For MnSe (rock salt), the question was which pressure would bring the band gap to 0.32 eV, within 0.01 eV. Runs with PBE in FLEUR MaX-R8.1 were made to settle it. Only 0, 2, 4 and 6 GPa were open to calculation, so the answer had to be chosen from among these values.

Starting at 0 GPa, we found 0.60 eV. With the first run at the end of the available range and its result too high, every remaining candidate lay on one side. We took 4 GPa next and obtained 0.42 eV. The linear estimate from the last two runs was about 6.2 GPa. The closest setting available was 6 GPa, and it gave 0.32 eV. The result was close enough to 0.32 eV, within the tolerance, and the search stopped here.